The aim is to find the biaxial strain in the (0001) plane at which the mean nearest-neighbour distance of TiTa2Nb3N6 (P3m1) comes to 2.1918 Å, within 0.0020 Å, using PET-MAD-S 1.6 calculations in UPET 0.3.1. Calculations can be carried out only at the following settings: -1.6, -0.8, 0, +0.8 and +1.6 %.

At 0 %, the first run gives 2.2068 Å. At this stage the value is too high. Given that stretching a crystal usually moves its atoms apart, −1.6 % is the setting to try next, and it gives 2.1920 Å. Here the result falls within the tolerance, which concludes the search.